Among 9 crystals of space group I-4m2 that contain tin, we look for a minimum optical phonon frequency of 76.39 cm⁻¹ within 4.00 cm⁻¹. Candidates are run one after another with SevenNet-l3i5 in SevenNet.

Known values of the bulk modulus, taken from earlier calculations, are given for all candidates in the table.

| candidate | bulk modulus (GPa) |
|---|---|
| Si9Sn | 78.51 |
| Si2Sn3C | 63.43 |
| Si2Ge3Sn | 67.42 |
| Ge4Sn | 55.77 |
| TiSi2SnO8 | 216.55 |
| HfSi2SnO8 | 201.09 |
| Hf2SiSnO8 | 195.52 |
| Si3Ge5Sn2 | 66.42 |
| ZrSi2SnO8 | 194.35 |

Guiding the search is a trend seen earlier in crystals of space group I-4m2 that contain tin, whose members with a higher bulk modulus mostly show a higher minimum optical phonon frequency.

First up is Si2Ge3Sn: 67.62 cm⁻¹.

The value lies below the target. Next is Si9Sn, whose bulk modulus of 78.51 GPa is higher, and it gives 76.06 cm⁻¹.

Here the search ends, since this is the crystal that was looked for.